# Finding the biaxial strain in the (100) plane that gives NbW3C4 (Imm2) a chosen volume per atom

The question here is at which biaxial strain in the (100) plane the volume per atom of NbW3C4 (Imm2) reaches 10.556 Å³, to within 0.040 Å³. We answer it with PBE calculations in VASP. The set of possible runs is fixed: -3, -1.5, 0, +1.5 and +3 %.

The search begins with a run at 0 %, giving 10.790 Å³. So far the result is too high, and we know that stretching a crystal usually gives it more volume. That points to −3 % as the next setting. It gives 10.381 Å³.

On a straight line through the two most recent points, the target would be met at about −1.7 %. The closest available setting, −1.5 %, gives 10.579 Å³. The result lies within the tolerance, which ends the search after three runs.